Which of the 10 crystals of space group P3m1 has an effective electron mass of 0.456 mₑ, to within 0.020 mₑ? The effective electron mass is calculated for one candidate at a time with PBE+D3(BJ) in ABINIT 10.8.3. Earlier calculations give the following values of band gap for the candidates.

| candidate | band gap (eV) |
|---|---|
| ZnPbI4 | 1.395 |
| Ga2TeSe | 0.324 |
| Al3Ga5Te8 | 0.322 |
| Ga4TeSe2S | 0.336 |
| Al3GaTe2SeS | 0.685 |
| In8Se5S3 | 0.447 |
| CdPbI4 | 1.909 |
| Mg4I7Br | 3.494 |
| Al3Ga5Se8 | 0.980 |
| Al3Ga5S8 | 1.202 |

Among crystals of space group P3m1, a larger band gap has mostly gone with a larger effective electron mass in earlier results. The search uses this to decide which candidate to try.

We begin with Mg4I7Br, which gives 0.565 mₑ. As the value exceeds the target, a crystal with a smaller band gap is chosen next. This is ZnPbI4, at 1.395 eV, and the result is 0.459 mₑ. The value is close enough to 0.456 mₑ, so this is the crystal required.